Target: a lattice thermal conductivity at 300 K of 68.63 W/(m K) for Si2N2O (Cmc2_1), within 0.10 W/(m K). The setting to vary is the strain along [010] under uniaxial stress. All runs use PET-OMat-S in UPET. Settings are fixed in advance. They are 0, +1, +2 and +3 %, and runs are possible at these only.

The search starts at 0 %. The result is 70.66 W/(m K).

Run one sat at the edge of the available settings. It came out too high. The remaining candidates all lie on one side. Next is +1 %. Its value is 68.63 W/(m K). This is within the tolerance. The search ends.